Tuning the mean nearest-neighbour distance of MgCl2 (CdI2 type) by varying the share of Mg replaced by Cd

The aim of this part was to find the share of Mg replaced by Cd at which the mean nearest-neighbour distance of MgCl2 (CdI2 type) reached 2.6508 Å, within 0.0080 Å. To answer this, calculations were run with PBE+D3(BJ) in VASP. For this question, the available settings were 0, 33.3, 66.7 and 100 %, and each run used one of these values.

The first run, at 66.7 %, gave 2.5487 Å. The value was below the target. Since one run could not show the direction, a second run was made at 100 %, which gave 2.6549 Å. Since this lay within the tolerance, no further runs were needed, and two runs had been made in total. By interpolating between the runs, I estimated that exactly 2.6508 Å would be reached at about 98.7 %.